### Screening crystals of space group P-3m1 for a prescribed minimum direct gap

Among 10 crystals of space group P-3m1, one is to be found whose minimum direct gap equals 2.471 eV within a tolerance of 0.100 eV. The candidates are calculated one after another, with r2SCAN in VASP 6.6.1. The following values of the mean nearest-neighbour distance are available from earlier calculations.

```
candidate  mean nearest-neighbour distance (Å)
Sc2InN3                                  2.266
SrMg2P2                                  2.704
Sr2CaS3                                  2.951
BaHfN2O8                                 1.544
MgCdS2                                   2.663
SrMg2N2                                  2.276
Ca2PF                                    2.796
Ge2PbTe3                                 3.046
Ga2O3                                    1.946
SrMg2As2                                 2.779
```

Earlier results for crystals of space group P-3m1 show that those with a larger mean nearest-neighbour distance mostly have a smaller minimum direct gap. This is used to guide the choice of the next candidate.

For SrMg2As2, taken first, the minimum direct gap comes out as 2.210 eV.

Since the result falls short of the target, the next candidate should have a smaller mean nearest-neighbour distance. MgCdS2 is chosen (2.663 Å), and 2.070 eV is obtained.

Against expectation, MgCdS2 has taken the search further from the target. Thus the mean nearest-neighbour distance alone does not decide the outcome, and further candidates must be tried. A value below the target calls for a crystal with a smaller mean nearest-neighbour distance. The choice falls on Sc2InN3 (2.266 Å), which yields 2.493 eV.

Since the target of 2.471 eV is met within the tolerance, this crystal is taken as the answer.